Let's search 13 crystals of two elements for one whose effective electron mass comes to 0.09 mₑ, within 0.02 mₑ, calculating one candidate at a time with PW91 in FLEUR. For the structures, we used ones already relaxed with PBE, a separate method from the one used here. We can write down the band gap for each candidate, since earlier calculations already give it:

| candidate | structure | band gap (eV) |
|---|---|---|
| SnC | wurtzite | 0.8 |
| ZnTe | wurtzite | 1.1 |
| Li3Bi | P6_3/mmc | 0.5 |
| BaO | rock salt | 2.1 |
| GaN | wurtzite | 1.7 |
| SrO | rock salt | 3.3 |
| MgF2 | rutile | 6.9 |
| MgO | rock salt | 4.5 |
| CdF2 | rutile | 2.9 |
| MgH2 | rutile | 3.7 |
| CaF2 | fluorite | 7.2 |
| AlH3 | R-3c | 2.1 |
| MgTe | wurtzite | 2.4 |

Earlier results for crystals of two elements show that those with a larger band gap mostly have a larger effective electron mass, so we use that to choose.

First up is GaN, at 0.16 mₑ.

The value is too high. A crystal with a smaller band gap is taken next, ZnTe (1.1 eV), and gives 0.08 mₑ.

So this is the crystal we were looking for.